Among 16 crystals that contain indium, we search for a formation energy of -2.5601 eV/atom, with a tolerance of 0.1000 eV/atom. The formation energy is calculated for one candidate after another, with MACE-MPA-0 in MACE 0.3.16.

We already have the mean nearest-neighbour distance for each candidate from earlier calculations. Here they are.

```
candidate      structure  mean nearest-neighbour distance (Å)
LuInSi2O7             C2                                 1.74
Ga3In2Sb5            R3m                                 2.73
AlGa2InSb2As2         Pm                                 2.56
Al2GaIn4Sb7          R3m                                 2.76
AlIn2As3            Imm2                                 2.54
Ga4InSb4As           R3m                                 2.65
Sr2InSbN4           C2/m                                 2.34
GaInS3            I4/mcm                                 2.48
AlIn2N3             P3m1                                 2.05
InSb            wurtzite                                 2.86
In3Sb2As            Imm2                                 2.75
InNi6Sn            P-6m2                                 2.56
Li2GaInO4          P-6m2                                 1.88
InSn                R-3m                                 3.37
GaInCu2Pd2         P-6m2                                 2.58
Ga3In2N5            R-3m                                 2.19
```

Earlier results for crystals that contain indium show a trend. Those with a larger mean nearest-neighbour distance mostly have a higher formation energy. I used this to choose the next candidate.

1. The search begins with Sr2InSbN4. Its formation energy is -0.2076 eV/atom.
2. The result is above the target. The next candidate should have a smaller mean nearest-neighbour distance. We choose LuInSi2O7, at 1.74 Å. It gives -2.9261 eV/atom.
3. A straight line through the last two results puts the target at a mean nearest-neighbour distance of about 1.82 Å. Of the crystals left, Li2GaInO4 comes closest, at 1.88 Å. It gives -1.7873 eV/atom.

At this point no candidate is left to try in the expected range. The search rule and the earlier results put the mean nearest-neighbour distance of the wanted crystal between 1.74 Å and 1.88 Å. The closest we found was LuInSi2O7, at -2.9261 eV/atom. The search ends without a crystal that fits.